Screening films that contain aluminium by electron affinity

Sought is a crystal among 12 films that contain aluminium whose electron affinity lies within 0.070 eV of 4.130 eV. Calculations use PBEsol in VASP, one candidate after another. Earlier calculations give the following values of band gap for the candidates.

```
candidate,crystal structure,film,band gap (eV)
AlInSbAs(11-20),P3m1,4.3 Å,1.7
Al2GaB3N6(10-10),P31m,4.3 Å,1.8
AlInAs2(11-20),P3m1,8.3 Å,1.4
Al3In2As5(100),Imm2,6.2 Å,0.4
AlGa2As2N(100),I-4m2,3.7 Å,0.4
Sc5Al5In10Sb4N16(010),–,"8 Å, Sb at the surface",0.9
Al3GaIn2As3P3(010),Cm,6.1 Å,0.4
Al2InP3(100),I-4m2,7.9 Å,1.2
AlGa2SbAs2(100),Pmn2_1,8.2 Å,0.8
AlGa3InP5(11-20),R3m,3.9 Å,1.8
InAlSb2(110),I-42d,4.5 Å,1.2
AlBN2(11-20),P3m1,8.6 Å,2.7
```

For films that contain aluminium, earlier results suggest that a larger band gap mostly comes with a smaller electron affinity. The candidates are picked with this in mind.

The search begins with InAlSb2(110), which gives 3.787 eV. That is too low, so a crystal with a smaller band gap comes next: AlGa2SbAs2(100), with a band gap of 0.8 eV. It gives 4.128 eV. Here the crystal meets the target of 4.130 eV, and no further candidates need checking.